This section records a search among 14 crystals that contain oxygen for one with a maximum zone-centre phonon frequency without LO shift of 727.13 cm⁻¹, with a tolerance of 20.00 cm⁻¹. Candidates are calculated one after another with MACE-MPA-0+D3(BJ) using MACE.

The table below gives the mean nearest-neighbour distance of each candidate, taken from earlier calculations.

```json
[
  {"candidate": "BaLi2Ta2O7 (I4/mmm)", "mean nearest-neighbour distance (Å)": 2.0601},
  {"candidate": "AlGaIn2O6 (R3)", "mean nearest-neighbour distance (Å)": 1.9620},
  {"candidate": "Mg4Zn3O7 (R-3m)", "mean nearest-neighbour distance (Å)": 2.1162},
  {"candidate": "LaYAl2O6 (Imm2)", "mean nearest-neighbour distance (Å)": 1.9875},
  {"candidate": "ZrGeO4 (P-4m2)", "mean nearest-neighbour distance (Å)": 1.9561},
  {"candidate": "Ca2TiPtO6 (C2/m)", "mean nearest-neighbour distance (Å)": 2.0616},
  {"candidate": "TiVO4 (P2_1/m)", "mean nearest-neighbour distance (Å)": 1.8187},
  {"candidate": "TiSnPb2O6 (Fm-3m)", "mean nearest-neighbour distance (Å)": 2.1481},
  {"candidate": "CuBiCl2O (Cmcm)", "mean nearest-neighbour distance (Å)": 2.3382},
  {"candidate": "Na2ZnSnO4 (C222_1)", "mean nearest-neighbour distance (Å)": 2.0375},
  {"candidate": "Lu3NbO7 (Cmcm)", "mean nearest-neighbour distance (Å)": 2.0725},
  {"candidate": "Ba4Sb2O (I4/mmm)", "mean nearest-neighbour distance (Å)": 3.0006},
  {"candidate": "LaTaPb2O6 (C2/m)", "mean nearest-neighbour distance (Å)": 2.1517},
  {"candidate": "ScInO3 (Pmn2_1)", "mean nearest-neighbour distance (Å)": 2.1520}
]
```

Earlier results for crystals that contain oxygen show that those with a larger mean nearest-neighbour distance mostly have a lower maximum zone-centre phonon frequency without LO shift. This trend, which holds for crystals that contain oxygen, guides the choice of candidates. For TiVO4, the first candidate, the maximum zone-centre phonon frequency without LO shift comes out at 959.61 cm⁻¹. This is too high, so the next candidate has a larger mean nearest-neighbour distance: TiSnPb2O6, with 2.1481 Å. It gives 772.14 cm⁻¹. A linear estimate from the last two results places the target at a mean nearest-neighbour distance of about 2.2272 Å. The nearest remaining candidate is ScInO3, at 2.1520 Å, which yields 627.67 cm⁻¹. Since the result falls short of the target, LaTaPb2O6 is chosen next for its smaller mean nearest-neighbour distance of 2.1517 Å. Its value is 730.27 cm⁻¹. Being within the tolerance, this crystal satisfies the search, and no further candidates are examined.